### Target mean nearest-neighbour distance of TaTe2 (single layer): scan in biaxial strain in its plane

For TaTe2 (single layer), the biaxial strain in its plane is varied until the mean nearest-neighbour distance is within 0.0020 Å of 2.7813 Å. All runs use LDA in GPAW 26.7.0. The permitted settings are 0, +1.5, +3 and +4.5 %. No other values can be requested.

A first calculation at +1.5 % gives 2.7686 Å. Value so far: too low. Physically, stretching a crystal usually moves its atoms apart. The search therefore moves to +3 %, with the result 2.7803 Å. That lies within the tolerance, so no further runs are made.